Calculations with LDA in CP2K determine the strain along [001] under uniaxial stress at which the mean nearest-neighbour distance of TiSi (Cmmm) comes to 2.600 Å, within 0.001 Å. Calculations are available only at -0.8, 0, +0.8 and +1.6 %.

First run: 0 %, with 2.592 Å.

The current value is too low. It is known that stretching a crystal usually moves its atoms apart, so the search moves to +0.8 % and obtains 2.600 Å. The target 2.600 Å is met within the tolerance, which ends the search after two runs.